## Thickness of a film with (100) faces as a control on the net spin moment per atom of FeNi (C2/m)

At which thickness of a film with (100) faces would the net spin moment per atom of FeNi (C2/m) come to 1.668 μB, within 0.004 μB? We answered this with PBE runs in VASP. The available runs covered 4.1, 8.3, 12.4 and 16.5 Å and no other settings.

The search began at 8.3 Å, with a result of 1.681 μB. Too high, with no direction known from one run: the next run was at 16.5 Å and gave 1.652 μB.

The target lay between the results at 8.3 Å and 16.5 Å, so the next run was at 12.4 Å, between them. It gave 1.670 μB. This met the target of 1.668 μB within the tolerance after three runs in total.